# Li4Mg (C2/m): reaching a target volume per atom by varying the biaxial strain in the (001) plane

Which biaxial strain in the (001) plane gives Li4Mg (C2/m) a volume per atom of 19.3 Å³? A result within 0.1 Å³ counts as a hit. Runs are made with PBEsol in VASP. Settings in between cannot be run. The allowed settings are -3, -1.5, 0, +1.5 and +3 %.

We start at 0 %. The result is 20.1 Å³. So far the result is too high. Since stretching a crystal usually gives it more volume, we move to -3 %. The result is 19.4 Å³. The result agrees with 19.3 Å³ within the tolerance. The search ends after two runs.